Goal: the strain along [110] under uniaxial stress at which the volume per atom of Fe2Co3Ni3 (P4mm) reaches 10.49 Å³, within 0.01 Å³. Calculations use PBEsol in VASP 6.6.1. The available settings are -2.25, -1.5, -0.75 and 0 %. No others can be run.

The first run is at 0 %. It gives 10.56 Å³. The value so far is too high. It is known that stretching a crystal usually gives it more volume. So the next setting is −1.5 %. It gives 10.49 Å³. This lies within the tolerance. The search ends.